# Identifying a crystal with the required Young's modulus from among crystals that contain yttrium

We require a crystal, from 13 crystals that contain yttrium, whose Young's modulus is 341.4 GPa (tolerance 10.0 GPa). Each candidate is calculated in turn with UPET at the PET-OMAD-S level.

The table below lists the formation energy of every candidate, as obtained in earlier calculations.

| candidate | structure | formation energy (eV/atom) |
|---|---|---|
| YSc4N5 | R-3m | -2.03 |
| YAg2PS4 | C2/m | -0.65 |
| YSc3Sb4 | Pm-3m | -1.02 |
| YSc2N3 | C2/m | -1.98 |
| YScN2 | Pmmn | -1.94 |
| Y2Sc2GaN5 | C2/m | -1.53 |
| YAl4N5 | I4/m | -1.28 |
| YZrN2 | R-3m | -1.96 |
| YScN2 | C2 | -1.93 |
| LaYRu4Si4 | Cmmm | -0.89 |
| Y4InPd4Bi | P4/m | -0.91 |
| Y4AsP3 | Pm-3m | -1.66 |
| Y3Al2InN6 | P3m1 | -1.10 |

The selection draws on earlier results for crystals that contain yttrium, in which a higher formation energy has mostly been accompanied by a lower Young's modulus. First candidate: Y2Sc2GaN5, giving a Young's modulus of 251.6 GPa. Next comes YScN2 (C2), chosen for its lower formation energy of -1.93 eV/atom because the last result was too low, and it yields 316.2 GPa. The value falls short of the target. We therefore moved to YSc4N5, whose formation energy is lower at -2.03 eV/atom, and obtained 368.1 GPa. The straight line through the two latest results meets the target at a formation energy of about -1.98 eV/atom. Among the remaining crystals YSc2N3, with -1.98 eV/atom, is closest, and its result is 339.7 GPa. This is the crystal sought, and the search ends after four runs.